# Finding a crystal with a chosen minimum direct gap among crystals of three elements

I want to find, among 11 crystals of three elements, one with a minimum direct gap of 1.478 eV, within 0.080 eV. I compute the candidates one after another with optB88-vdW in SIESTA. I took the crystal structures from a previous relaxation with rev-vdW-DF2.

The table lists the known mean atomic mass of each candidate.

| candidate | structure | mean atomic mass (u) |
|---|---|---|
| Al3B5N8 | C2 | 15 |
| Mo2Te3Se | P3m1 | 109 |
| Al2PN | P-6m2 | 25 |
| AlB2N3 | P6_3/mmc | 15 |
| Ge4Se3S | Pmc2_1 | 70 |
| WMo3Te8 | Pmm2 | 124 |
| Mo4Te7Se | P3m1 | 113 |
| InB7N8 | Cmm2 | 19 |
| Sc2Ge2Te5 | P-3m1 | 97 |
| Ge2SeS | P2_1/m | 64 |
| WMoS4 | P-6m2 | 68 |

I guide the choice by a trend seen in earlier results for crystals of three elements: those with a higher mean atomic mass mostly have a smaller minimum direct gap. My first calculation is for Sc2Ge2Te5. It gives 0.774 eV. The value is below the target. I move to WMoS4, whose mean atomic mass is lower (68 u), and obtain 1.529 eV. This crystal is the one I was looking for, so the search ends here.